Setting the density of Na (Pm-3n) by adjusting the share of Na replaced by W

The aim of this search is to find the share of Na replaced by W at which the density of Na (Pm-3n) reaches 16.731 g/cm³, within 0.900 g/cm³. The question is answered with PET-OMAD-S calculations in UPET. It should be kept in mind that the runs are restricted to the settings 0, 12.5, 87.5 and 100 %.

The first calculation, at 12.5 %, gives 2.562 g/cm³. This falls short of the target. To learn which way the setting has to go, a second run is made at 0 %, giving 1.044 g/cm³. The direction of the last step was wrong, and so the next setting is taken on the other side. At 87.5 %, the calculation gives 17.002 g/cm³. The value now agrees with the target of 16.731 g/cm³ within the tolerance, and the search is complete after three runs.

All runs described in this section appear in the following table, listed in the sequence in which they were made.

| share replaced (%) | density (g/cm³) |
|---|---|
| 12.5 | 2.562 |
| 0 | 1.044 |
| 87.5 | 17.002 |